We look for a crystal among 9 crystals that contain gallium with a band gap of 1.7 eV. A deviation of up to 0.1 eV is accepted. Each candidate is calculated separately with the unnamed code at the HISS level. The crystal structures were relaxed beforehand with r2SCAN. For all candidates, the mean atomic mass is known in advance:

| candidate | structure | mean atomic mass (u) |
|---|---|---|
| GaSb | wurtzite | 95.74 |
| Ga3In5 | Fmmm | 97.91 |
| GaIn | Cmmm | 92.27 |
| GaAs | wurtzite | 72.32 |
| Ga4SbAs3 | Cm | 78.18 |
| Ga2SbAs | Cm | 84.03 |
| Ga2AsP | Cm | 61.34 |
| Ga7In | I4/mmm | 75.36 |
| ScZnGaO4 | R3m | 34.87 |

Earlier results for crystals that contain gallium show a trend. Those with a higher mean atomic mass mostly have a smaller band gap. We use this to guide the choice.

Candidate 1 is GaSb. It gives 0.9 eV. Too low. We move to a lower mean atomic mass and try GaIn (92.27 u). The result is 0.0 eV. Against expectation, GaIn lands further from the target. Other factors besides the mean atomic mass play a role. Since the value is too low, we look for a lower mean atomic mass. GaAs has 72.32 u. It gives 1.7 eV. This crystal matches the target within the tolerance. The search is done.